## Finding the biaxial strain in the (0001) plane that gives SnPbP2 (R3m) a set volume per atom

For SnPbP2 (R3m), we search for the biaxial strain in the (0001) plane that brings the volume per atom to 30.938 Å³. A result within 0.080 Å³ counts as a match. The method is LDA, and the program is SIESTA. The runs are limited to 0, +1.5, +3 and +4.5 %.

We begin with a run at 0 %. It gives 29.836 Å³. The result was too low, so the setting had to change. From physics, stretching a crystal usually gives it more volume. This points to +1.5 %, which gave 30.430 Å³. A linear estimate from the last two runs gives about +2.8 %. The closest setting we have is +3 %. The run there gives 30.990 Å³. That is close enough to the target of 30.938 Å³. The search stops here.